Finding the right share of Li replaced by Na for a chosen formation energy in LiCuO (I4/mmm)

The goal is a formation energy of -1.10 eV/atom for LiCuO (I4/mmm), give or take 0.01 eV/atom. The question is what share of Li replaced by Na gets there. We use PBEsol calculations in the unnamed plane-wave code to find out. Runs were possible at a fixed set of settings only. These were 0, 25, 50, 75 and 100 %.

We start at 50 %. The result is -1.04 eV/atom.

That is too high. One run does not show which way to go, so we try 25 %. It gives -1.10 eV/atom.

That is within the tolerance, and the search ends.